The task was to identify, among 10 crystals of space group R-3m, a crystal with a volume per atom of 12.63 Å³ ± 0.70 Å³. I calculated candidates one by one using LDA in Quantum ESPRESSO. I list the candidates with their mean atomic mass, which was available before the search.

```
candidate   mean atomic mass (u)
Sb                           122
Ca2BrN                        44
Hf2BC                         95
RbLaS2                        72
Ti3TaCo12                     64
NaYF4                         31
Rb2Sn2O3                      65
BaSrCuBrO2                    67
BaSrO2                        64
ZrTiN2                        42
```

For crystals of space group R-3m, earlier results show that a higher mean atomic mass mostly goes with a larger volume per atom, and I choose the next candidate on that basis.

1. My first calculation was for Rb2Sn2O3. It gave 21.51 Å³.
2. The result is above the target. Next came NaYF4, with a lower mean atomic mass of 31 u, which gave 12.94 Å³.

That matches the target of 12.63 Å³ within the tolerance, so this is the crystal I was after.